## The lattice parameter c of WSnO5 (Pm) as a function of pressure

Problem: determine the pressure that gives WSnO5 (Pm) a lattice parameter c of 6.686 Å ± 0.020 Å. Method: WC, as run in SIESTA 5.4.2. For this question, the available settings are 0, 5, 10, 15 and 20 GPa only.

A first calculation at 10 GPa gives 6.397 Å. The value so far is too low. Since pressure usually shortens the lattice parameters, the next setting is 0 GPa, which gives 6.692 Å. Since this value is within the tolerance, no further run is needed. In total, the search took two runs.